### The minimum direct gap of TeO3 (R-3c) as a function of biaxial strain in the (10-10) plane

We want to find the biaxial strain in the (10-10) plane at which the minimum direct gap of TeO3 (R-3c) comes to 1.66 eV, to within 0.02 eV, and use LDA calculations in VASP 6.6.1 for this purpose. It is worth keeping in mind that the runs are limited to a fixed set of settings, namely -1.6, -0.8, 0, +0.8 and +1.6 %.

We start at 0 % and obtain 1.49 eV.

Too low, then. To learn which way to go, a second run is made at +1.6 %, and it gives 1.28 eV.

From a straight line through the two latest points, the target should lie near −1.30 %. The closest setting available, −1.6 %, yields 1.66 eV.

Since this lies within the tolerance, no further runs are needed. In total the search took three runs.